Among 15 single layers, we seek an electron affinity of 3.85 eV, within 0.06 eV. Each trial is one PBE+D3(BJ) calculation in the unnamed plane-wave code.

From earlier calculations, the candidates have the following values of band gap.

| candidate | band gap (eV) |
|---|---|
| LiHO | 3.94 |
| Zr2HfSe6 | 0.41 |
| Bi2Sb4Te9 | 0.82 |
| W4MoS10 | 1.85 |
| TiPtSnSe6 | 0.48 |
| AuBr | 1.95 |
| ZrGeTe4 | 0.62 |
| GeAsSe | 1.90 |
| NbReMoS6 | 1.25 |
| MgAu2SiS4 | 1.87 |
| HfPt2Se6 | 0.72 |
| CaAsTe3 | 0.81 |
| Hf4PtSe2S8 | 0.86 |
| MgCdCl4 | 4.23 |
| GaSe | 2.05 |

For single layers, earlier results show that those with a larger band gap mostly have a smaller electron affinity, so the choice follows band gap.

The search begins with MgAu2SiS4, giving 3.42 eV. Since the value is too low, NbReMoS6 follows, its band gap being smaller at 1.25 eV. It yields 4.41 eV. Linear estimate from the last two results: a band gap of about 1.60 eV. The closest remaining candidate is W4MoS10, at 1.85 eV. It gives 3.88 eV. Its value matches 3.85 eV within the tolerance, so this is the crystal looked for.